Finding a target formation energy among crystals of three elements

The goal is to find, among 8 crystals of three elements, one with a formation energy of −0.389 eV/atom ± 0.030 eV/atom. Each candidate is calculated with PBE+D3 in SIESTA. Known values of volume per atom from earlier calculations are collected here for all candidates.

```
candidate        volume per atom (Å³)
ZnPO3 (R3)                       13.7
SbSI (Pnma)                      30.5
MgSiN2 (R3m)                     11.0
ZnHg4S5 (I-4m2)                  24.8
In7As2P5 (Imm2)                  27.2
Al2TeSe (R3m)                    28.6
Cd2TeSe (C222)                   31.7
ZnIn2S4 (R3m)                    23.2
```

For crystals of three elements, earlier results link a larger volume per atom to a higher formation energy in most cases. This trend guides which candidate is tried next.

1. Starting with In7As2P5, we obtain a formation energy of −0.252 eV/atom.
2. The result is above the target. We move to a smaller volume per atom and try ZnHg4S5 (24.8 Å³), which gives −0.369 eV/atom.

It is the crystal that was looked for, found after two runs.